The question here: at what biaxial strain in the (001) plane does the maximum zone-centre phonon frequency without LO shift of GaP (zinc blende) reach 344.2 cm⁻¹, within 0.4 cm⁻¹? We answer it with PET-OMat-S calculations in UPET. Keep in mind that the runs are limited to -1, -0.5, 0, +0.5 and +1 %.

At 0 %, the first result is 345.4 cm⁻¹. Too high so far. A second run at -0.5 %, to learn the direction, gives 348.8 cm⁻¹. Wrong direction. Going to the other side, at +0.5 %, we get 343.5 cm⁻¹. So the search ends without a match. Between 0 % and +0.5 % the result crosses 344.2 cm⁻¹, yet both results miss the tolerance. We report +0.5 %, which gives 343.5 cm⁻¹, as the closest. A linear estimate puts the target at about +0.32 %.